I want to know at what strain along [010] under uniaxial stress the volume per atom of CuAg5Sn2 (Pm) comes to 18.097 Å³, within 0.008 Å³, and I determine this from r2SCAN calculations run in the unnamed code. My runs are limited to -2, -1, 0, +1 and +2 %.

Starting point: -1 %, with a result of 18.064 Å³. It is known that stretching a crystal usually gives it more volume. The value I have is too low, so I stepped to +1 % on the appropriate side and obtained 18.139 Å³. A straight line through the last two runs reaches the target at about -0.1 %. The nearest available setting is 0 %, which gives 18.102 Å³. This is close enough to the target of 18.097 Å³, and the search ends after three runs.

Below is a summary of each run mentioned so far, kept in the order they were made.

```
strain (%)	volume per atom (Å³)
-1	18.064
1	18.139
0	18.102
```